Elastic constant C11 of C (P6_3/mmc) as a function of biaxial strain in the (0001) plane

The question addressed here is which biaxial strain in the (0001) plane gives C (P6_3/mmc) an elastic constant C11 of 891.32 GPa, with a tolerance of 10.00 GPa. The answer is obtained from rev-vdW-DF2 calculations in Quantum ESPRESSO. Runs can be carried out at -1.2, 0, +1.2 and +2.4 % only.

The search begins at 0 %, where the result is 1059.65 GPa. This is too high. Since a single run does not show in which direction to move, a second run is made at -1.2 %, giving 1149.26 GPa.

A linear estimate based on the last two results places the target near +2.3 %. The run is made at the closest available setting, +2.4 %, and yields 895.05 GPa. This result is within the tolerance, and the search ends after three runs.